Among 10 crystals of space group C2/m, one with a band gap of 0.9 eV, within 0.2 eV, is sought. Candidates are calculated one at a time with PBEsol in FLEUR MaX-R8.1. The crystal structures come from an earlier relaxation with PBE+D3(BJ).

The candidates and their known mean atomic mass are as follows:

```
candidate  mean atomic mass (u)
NaBiCl4                      62
HfSnS4                       71
CaMgCl4                      34
InAuCl4                      76
InSbS3                       67
ZnCdCl4                      53
AlAuCl4                      61
HfTiSe4                      90
BiSbS3                       85
AlCl3                        33
```

For crystals of space group C2/m, earlier results link a higher mean atomic mass to lower values of band gap in most cases, which guides the choice of candidate.

The first result, for ZnCdCl4, is 3.5 eV.

This is more than the target, which points toward a higher mean atomic mass. InAuCl4, with 76 u, gives 0.8 eV.

The search therefore ends here with the crystal sought.